The task is to find the share of Ga replaced by Al that brings the lattice parameter c of Ga2O3 (R-3c) to 13.192 Å, within 0.020 Å, with PET-MAD-S 1.6 calculations in UPET. No settings other than 0, 25, 50, 75 and 100 % were accessible to the calculations.

A first calculation at 25 % gives 13.334 Å. With the value too high and only one run so far, a second run at 50 % is needed. It yields 13.196 Å. The search thus ends after two runs, the target of 13.192 Å being met within the tolerance.